Problem: determine the strain along [11-20] under uniaxial stress that gives TaAl10W (P312) a density of 5.675 g/cm³ ± 0.008 g/cm³. Method: r2SCAN, as run in VASP. Runs can be carried out at -2.4, -1.2, 0, +1.2 and +2.4 %, and at no other setting.

At +1.2 %, the starting point, the result is 5.638 g/cm³. So far the value is too low. It is known that stretching a crystal usually lowers its density. The search therefore moves to −1.2 %, with the result 5.715 g/cm³.

From a linear estimate based on the last two runs, the target should be reached at roughly 0.0 %. The nearest available setting is 0 %, so the next run is made there. It gives 5.678 g/cm³. Since this value is within the tolerance, no further run is needed. In total, the search took three runs.